Searching over biaxial strain in the (001) plane for a target density in MnFeCo2Ni4 (Pmm2)

The task is to find the biaxial strain in the (001) plane at which MnFeCo2Ni4 (Pmm2) has a density of 8.863 g/cm³. A result within 0.020 g/cm³ counts. We use MACE-MPA-0 in MACE. Runs are possible at -4.5, -3, -1.5 and 0 %, and at no other setting.

We begin with a run at 0 %. It returns 8.453 g/cm³. We are too low at the moment. Recall that stretching a crystal usually lowers its density. This points us to -3 %, which gives 8.723 g/cm³. A linear estimate from the last two runs puts the target near -4.6 %. We take the closest setting we have, -4.5 %. The result is 8.860 g/cm³. That meets the tolerance. No further runs are needed.